**Target density within crystals of space group Pm that contain germanium: candidate search**

Which of 11 crystals of space group Pm that contain germanium has a density of 3.5 g/cm³, within 0.2 g/cm³? Candidates are calculated one after another with PET-MAD-S 1.6 in UPET 0.3.1. Each candidate is listed below together with its known mean atomic mass.

| candidate | mean atomic mass (u) |
|---|---|
| Si2Ge | 42.93 |
| Ge2TeS | 76.23 |
| Si3Ge4Pb | 72.75 |
| Si5GeSnC5 | 32.65 |
| CuAg5Ge2 | 93.52 |
| Ge5C3 | 49.90 |
| Si4Ge2SnC | 48.54 |
| Si4GeC3 | 27.63 |
| Ge3Sn3N8 | 49.01 |
| Zr4GeSb7 | 107.49 |
| Si4GeSn3 | 67.64 |

The choice is guided by a trend seen in earlier results for crystals of space group Pm that contain germanium: the mean atomic mass and the density mostly rise together.

For Ge5C3, the first candidate, the density comes out as 5.8 g/cm³.

The result is too high. Si4GeC3, whose mean atomic mass is lower at 27.63 u, follows and gives 3.7 g/cm³.

This crystal is therefore the one that was sought, and the search ends.